### Locating a target lattice parameter c for MgPbS2 (P3m1) by scanning the pressure

We determine the pressure at which the lattice parameter c of MgPbS2 (P3m1) reaches 7.7146 Å within 0.0100 Å, using r2SCAN calculations in VASP. Runs are available at 0, 2, 4 and 8 GPa and at no intermediate values.

We start at 8 GPa and obtain 7.6030 Å. The value so far is too low. Since pressure usually shortens the lattice parameters, the next run uses 2 GPa and gives 7.7215 Å. Since this matches the target of 7.7146 Å within the tolerance, no further runs are needed.